Goal: find the biaxial strain in the (010) plane at which MgTiGeO5 (Amm2) has a volume per atom of 11.29 Å³, within 0.02 Å³. We use SevenNet-l3i5 calculations in SevenNet. The data set covers -1.2, 0, +1.2 and +2.4 % and no other settings.

The search begins at 0 %, with a result of 11.41 Å³. The current value is too high. The next setting is −1.2 %, because stretching a crystal usually gives it more volume. The result is 11.28 Å³. This is close enough to 11.29 Å³. The search is complete.